## Uniaxial strain along x as a route to a target volume per atom in AgInTe2 (chalcopyrite)

Which uniaxial strain along x gives AgInTe2 (chalcopyrite) a volume per atom of 32.1 Å³, within 0.1 Å³, is determined here by calculations with LDA in the unnamed plane-wave code. Runs could be performed at 0, +0.75, +1.5, +2.25 and +3 % and at no other settings.

A first calculation at 0 % gives 31.9 Å³. The value so far was too low. Since stretching a crystal usually gives it more volume, the next run moved to +1.5 %, which gave 32.4 Å³. A straight line through the last two runs reaches the target at about +0.60 %. The nearest available setting is +0.75 %, which gives 32.1 Å³. The result falls within the tolerance, which concluded the search.

Below, each of the runs described in this section is listed in the order in which it was made.

```
strain (%)  volume per atom (Å³)
0                           31.9
1.5                         32.4
0.75                        32.1
```